**Search among films that contain zinc for a target ionisation energy**

Which of 11 films that contain zinc has an ionisation energy of 5.73 eV, within 0.03 eV? The ionisation energy is calculated for one candidate at a time with PBE in SIESTA.

The table lists the band gap of every candidate, taken from earlier calculations.

| candidate | crystal structure | film | band gap (eV) |
|---|---|---|---|
| ZnHg2SeS2(11-20) | P3m1 | 4.2 Å | 2.0 |
| Zn4TeSe3(10-10) | – | 14 Å, Te at the surface | 1.0 |
| MgZnSe2(11-20) | P3m1 | 8.3 Å | 2.6 |
| MgZn4S5(11-20) | R3m | 7.8 Å | 2.9 |
| MgZn3Cd2O6(100) | C2 | 10.1 Å | 1.2 |
| ZnTe(10-10) | wurtzite | 11.3 Å | 1.7 |
| ZnO(10-10) | wurtzite | 11.4 Å | 1.2 |
| MgZn3Te2S2(11-20) | P3m1 | 6.3 Å | 2.3 |
| ZnBeO2(110) | I-42d | 9.1 Å | 2.8 |
| MgZn3CdCuO6(10-10) | – | 10 Å, Cu at the surface | 0.3 |
| Zn4Se3S(10-10) | – | 14 Å, S at the surface | 1.8 |

Earlier results for films that contain zinc show that those with a larger band gap mostly have a higher ionisation energy. This guides the choice.

Run 1 is ZnTe(10-10). Its ionisation energy is 5.31 eV. To bring the value up, ZnBeO2(110) is taken next, with a larger band gap of 2.8 eV. It gives 6.22 eV. From the last two points, a linear estimate points to a band gap of roughly 2.2 eV. MgZn3Te2S2(11-20), with 2.3 eV, is the nearest candidate left. Its result is 5.47 eV. A linear estimate from the last two results gives a band gap of about 2.5 eV. The closest remaining candidate is MgZnSe2(11-20) (2.6 eV), which yields 6.00 eV. After four runs, no match was found. The results so far and the rule that guided the search place the wanted band gap between 2.3 eV and 2.6 eV, and no untried candidate falls in that range. The closest result was that of MgZn3Te2S2(11-20), at 5.47 eV.